At which pressure does the lattice parameter a of WC3O8 (C2) come to 5.32 Å, within 0.01 Å? This is answered with calculations in VASP, using PBEsol. The only settings that can be computed are 0, 4, 8 and 16 GPa.

The search starts at 0 GPa. The result is 5.54 Å. At this point the value is too high. The relevant fact is that pressure usually shortens the lattice parameters. This points to 4 GPa as the next setting. The run gives 5.47 Å. A straight line through the two latest runs suggests about 12.6 GPa. The run is made at 16 GPa, the closest available setting. It gives 5.32 Å. This value is close enough to 5.32 Å. The search ends after three runs.